Which of 8 crystals of four elements has an effective electron mass of 0.42 mₑ, within 0.08 mₑ? The effective electron mass is calculated with PBEsol in SIESTA, one candidate at a time. The structures used here come from an earlier relaxation with r2SCAN.

The band gap of each candidate is known from earlier calculations and is listed below.

| candidate | structure | band gap (eV) |
|---|---|---|
| LaScTa2O8 | P2 | 3.86 |
| BaCaSn2O6 | P4/mmm | 0.91 |
| Y2ScAlN4 | Cm | 0.48 |
| Lu2YSc3O9 | P3m1 | 3.33 |
| KLaZr2O6 | I-42m | 3.55 |
| Sr3HfSnO7 | I4mm | 2.87 |
| Sr3Hf2SnO9 | P4/mmm | 2.84 |
| Mg3Zn2Cd4Se9 | Cm | 1.20 |

Among crystals of four elements, earlier results show a common trend: the larger the band gap, the larger the effective electron mass, in most cases. This trend directs the search.

For Lu2YSc3O9, chosen first, the result is 1.38 mₑ. The value is too high. Moving to a smaller band gap, we calculate Sr3Hf2SnO9, whose band gap is 2.84 eV, and obtain 0.41 mₑ. With a result this close to 0.42 mₑ, this crystal is the one looked for, and the search is complete.